The task is to find a crystal with a maximum zone-centre phonon frequency without LO shift of 225 cm⁻¹, within 30 cm⁻¹, among 14 crystals of space group I-4m2. Calculations run one by one with MACE-MPA-0 in MACE.

The following table gives the bulk modulus of each candidate. All values come from earlier calculations.

\begin{tabular}{lr}
\hline
candidate & bulk modulus (GPa) \\
\hline
HfSiGeSnO8 & 197.8 \\
HfTiSiGeO8 & 206.9 \\
TaAl2Ni & 156.0 \\
LaTi2TaO8 & 172.6 \\
In2BAsP2 & 69.0 \\
AlIn2Sb2P & 51.5 \\
AlGa2SbAs2 & 58.7 \\
YNbSiGeO8 & 192.2 \\
TaAl2Co & 165.6 \\
Ge4Pb & 49.4 \\
NbAl2Ir & 181.2 \\
MgAl2Ga & 58.4 \\
CdHgTeSe & 36.2 \\
NbGaO4 & 165.1 \\
\hline
\end{tabular}

Among crystals of space group I-4m2, a higher bulk modulus mostly goes with a higher maximum zone-centre phonon frequency without LO shift. This is known from earlier results. The search uses it to pick candidates.

The search starts with AlIn2Sb2P, which gives 302 cm⁻¹. Too high. So the next pick has a lower bulk modulus. CdHgTeSe, with 36.2 GPa, gives 148 cm⁻¹. The two latest results on a straight line point to a bulk modulus near 43.9 GPa. Of the remaining crystals, Ge4Pb is closest, with 49.4 GPa. It gives 241 cm⁻¹. This is the crystal that was looked for. The search ends here.